**The density of S (P3_221) as a function of biaxial strain in the (0001) plane**

Goal: a density of 2.19 g/cm³ for S (P3_221), within 0.01 g/cm³, by choice of biaxial strain in the (0001) plane. The runs are done with r2SCAN+D3(BJ) in GPAW 26.7.0. Only the settings -0.75, 0, +0.75 and +1.5 % are available for runs.

The search begins at 0 %, with a result of 2.26 g/cm³. It is known that stretching a crystal usually lowers its density. The value so far is too high, so the next run uses +0.75 %, with a result of 2.23 g/cm³. The linear estimate from the last two runs is about +1.75 %. We use the closest setting, +1.5 %, and get 2.19 g/cm³. This meets the target of 2.19 g/cm³ within the tolerance, and the search stops.